**Finding the share of Ge replaced by Si that gives Ge (diamond) its desired mean nearest-neighbour distance**

The aim here is to find the share of Ge replaced by Si at which Ge (diamond) attains a mean nearest-neighbour distance of 2.3753 Å, to within 0.0040 Å. The answer comes from calculations with PBE, run in VASP. Calculations are available only at the following settings: 0, 12.5, 50, 87.5 and 100 %.

The search begins at 100 %, where the result is 2.3678 Å. Since the first run already used an extreme setting and its result came out too low, there was no choice about the direction of the next step. That step was 50 %, with a result of 2.4316 Å.

Since the target falls between the values found at 50 % and 100 %, a setting in between, 87.5 %, is tried next. The result is 2.3778 Å. The result falls within the tolerance, which concludes the search.

All runs mentioned in the preceding account appear in the table below, listed in the order in which they were performed.

\begin{tabular}{lr}
\hline
share replaced (\%) & mean nearest-neighbour distance (Å) \\
\hline
100 & 2.3678 \\
50 & 2.4316 \\
87.5 & 2.3778 \\
\hline
\end{tabular}